# A crystal with a chosen electron affinity among sheets that contain selenium

The task is to find which of 15 sheets that contain selenium has an electron affinity of 3.986 eV, within 0.080 eV. The electron affinity is calculated for one candidate at a time, with r2SCAN in VASP. Relaxation of the structures was done first, with r2SCAN+D3(BJ).

Earlier calculations supply the band gap. The table gives it for every candidate.

```
candidate                      form  band gap (eV)
GaSe                   single layer          2.062
AlSe                       4 layers          1.630
ZrHf2Se2S4             single layer          1.241
Bi2TeSe2    turned 180°, Se over Se          1.297
Sn3Se4S2               single layer          1.243
HfTiSe2S2              single layer          0.193
GeSn2Se6                   2 layers          0.591
BiSbTe2Se                  3 layers          0.552
WMoTeSe3                   2 layers          1.062
Sb4Te5Se                   2 layers          0.526
SnSeS                  single layer          1.290
MoSe2                      2 layers          1.338
Pt2Se3S                    2 layers          0.682
Ga2SeS                 single layer          2.702
GaIn2Se3                   2 layers          1.632
```

Among sheets that contain selenium, a larger band gap mostly goes with a smaller electron affinity. Earlier results show this. The choice of candidate follows from it. A first calculation for Ga2SeS gives 3.529 eV. That is too low. The next candidate has a smaller band gap. It is GaSe, with a band gap of 2.062 eV. It gives 3.462 eV. Against the rule of thumb, GaSe moved the value away from the target. The band gap does not settle everything. The search carries on. To bring the value up, the next candidate has a smaller band gap: AlSe (1.630 eV). It returns 3.469 eV. The result is too low. Next comes ZrHf2Se2S4, with a smaller band gap of 1.241 eV. Its value is 5.067 eV. This lies above the target. The search moves to a larger band gap. The candidate is MoSe2 (1.338 eV), and it gives 3.978 eV. The match is found. The search ends here, after five runs.